**How the share of Zn replaced by Mg was adjusted to set the lattice parameter c of Zn4CoO5 (Immm)**

Our goal was a lattice parameter c of 15.231 Å, within 0.006 Å, for Zn4CoO5 (Immm). The question was which share of Zn replaced by Mg gave this, and we found out by calculation with MACE-MPA-0 in MACE 0.3.16. We restricted ourselves to 0, 25, 50, 75 and 100 %, because no calculations could be carried out at any other setting.

We began with a run at 100 %, which gave 15.151 Å. We had started at one end of the range, and the result there was already too low. Because no setting lay further out on that side, the search could only continue in the other direction. The next run used 75 % and returned 15.185 Å. Using a linear estimate from the last two runs, we expected the target at about 41 %. The run at 50 %, the nearest available setting, gave 15.228 Å. This met the target of 15.231 Å within the tolerance, so we stopped.